The target is a density of 7.162 g/cm³ for HfTiO4 (P-42_1m), with a tolerance of 0.020 g/cm³. We vary the biaxial strain in the (001) plane and compute each setting with PBEsol in the unnamed plane-wave code. We restrict the calculations to the settings -1.2, 0, +1.2 and +2.4 %, since the setup admits no others.

At 0 %, the first calculation yields 7.056 g/cm³.

So far the value is too low. We know that stretching a crystal usually lowers its density. The next run therefore uses -1.2 % and returns 7.171 g/cm³.

This is close enough to the target of 7.162 g/cm³, and the protocol ends after two runs.

The runs bracket 7.162 g/cm³, and interpolation places it at approximately -1.11 %.